## Biaxial strain in the (001) plane and the volume per atom of TiCo (CsCl type)

In this example, runs with PET-OMat-S in UPET 0.3.1 are made at different settings of biaxial strain in the (001) plane until the volume per atom of TiCo (CsCl type) lies within 0.020 Å³ of 13.167 Å³. For this question, the available settings are -1.5, -0.75, 0, +0.75 and +1.5 % only.

The search starts at 0 %. The result there is 13.262 Å³. Result so far: too high. Physical basis for the next step: stretching a crystal usually gives it more volume. Next setting: -1.5 %, giving 13.082 Å³. A straight line through the last two runs reaches the target at about -0.79 %. The nearest available setting is -0.75 %, which gives 13.164 Å³. This agrees with the target of 13.167 Å³ to within the tolerance, which ends the search after three runs.

In order of execution, the runs described above are as follows.

```
strain (%)  volume per atom (Å³)
0                         13.262
-1.5                      13.082
-0.75                     13.164
```